**In3AsP2 (Cm): density against share of In replaced by Al**

Question: at which share of In replaced by Al does the density of In3AsP2 (Cm) reach 3.02 g/cm³, within 0.09 g/cm³? Calculations with MACE-MPA-0 in MACE answer it. Calculations can be done at 0, 33.3, 66.7, 83.3 and 100 % and at no other settings.

First run at 0 %: 4.83 g/cm³. Because the first run already sits at the end of the available range and its result is too high, the search continues on the one remaining side with 66.7 %, which yields 3.63 g/cm³. Right direction, not far enough. Next is 83.3 %, which gives 3.24 g/cm³. A straight line through the two latest runs hits the target at about 93 %. At 100 %, the nearest available setting, the result is 2.81 g/cm³. The search ends without a match. Of 83.3 % and 100 %, whose results enclose the target 3.02 g/cm³, 100 % is closer with 2.81 g/cm³, but still outside tolerance. A linear estimate places the target at about 92 %.